Suppose we need La4ZnHgSe8 (I-4) with a minimum direct gap of 1.452 eV, within 0.006 eV. Which biaxial strain in the (001) plane achieves this? Calculations with PBE in CP2K will tell. Calculations are available only at the following settings: -2, -1, 0, +1 and +2 %.

The first run, at 0 %, gives 1.496 eV. Because the result is too high and one run gives no direction, we add a run at +1 %, which yields 1.519 eV. The linear estimate from the last two runs is about -1.9 %. Taking the nearest setting, -2 %, we find 1.397 eV. Fitting a straight line to the last two results puts the target at roughly -0.6 %. Running at -1 %, the nearest setting, gives 1.454 eV. This is within the tolerance, so the search ends.